This part of the report searches 14 crystals that contain selenium for one with a volume per atom of 31.35 Å³, within 0.60 Å³, and the volume per atom of each candidate is calculated in turn with CHGNet 0.3.0 in the chgnet package. For each candidate, the mean atomic mass is already known, as shown in the table below.

```
candidate                  mean atomic mass (u)
Sn2SeS (Pmm2)                              87.1
Zn2SeS (P-4m2)                             60.4
CaTiSeO2 (Amm2)                            39.8
SrIn2Se4 (Cccm)                            90.4
Sn3Te2Se (P-3m1)                          115.1
CoPtSeO (R3m)                              87.2
KTaSe3 (cubic perovskite)                  91.4
LiGaSeS (I2_12_12_1)                       46.9
CrSe (NiAs type)                           65.5
CuRh2Se4 (spinel)                          83.6
Cd6TeSe2S3 (P4/mmm)                        88.0
Hg2TeSe (R3m)                             151.9
Ge6SeS5 (C2/m)                             56.3
Ba2Fe2Se2Br2O (I4/mmm)                     80.0
```

Since earlier results for crystals that contain selenium show that a higher mean atomic mass generally comes with a larger volume per atom, this was used as a guide in the search.

1. I started with CoPtSeO, and its volume per atom comes out as 14.78 Å³.
2. As this is too low, a crystal with a higher mean atomic mass was needed, so Sn3Te2Se (mean atomic mass of 115.1 u) came next and gave 31.17 Å³.

Since this result lies within the tolerance, this crystal is the one being looked for, and the search was complete after two runs.